The density of KCoO2 (P4/nmm) as a function of the biaxial strain in the (110) plane

The question here is which biaxial strain in the (110) plane brings the density of KCoO2 (P4/nmm) to 4.01 g/cm³ within 0.01 g/cm³, and we address it with PBEsol in VASP. Only the settings -2, -1, 0, +1 and +2 % were available for the calculations, and any answer must be drawn from them.

A first calculation at -1 % gives 3.95 g/cm³. The value so far was too low. Because stretching a crystal usually lowers its density, the next run used -2 %, which gave 4.01 g/cm³. The value is therefore acceptable, and the search concludes after two runs in total.